We want the transverse strain of In2TeS (Fmmm) at 0.20 %, within 0.04 %, and need the strain along [001] under uniaxial stress that gets us there. Method: r2SCAN, program: the unnamed code. The available settings are limited to -1.6, -0.8, +0.8 and +1.6 %, and the answer must be sought among these.

The first run, at +1.6 %, gives −0.33 %. −0.8 % is the next setting to try, since the current value is too low and a crystal that is stretched in one direction usually shrinks across it. It comes out at 0.20 %. That matches 0.20 % within the tolerance. Search finished.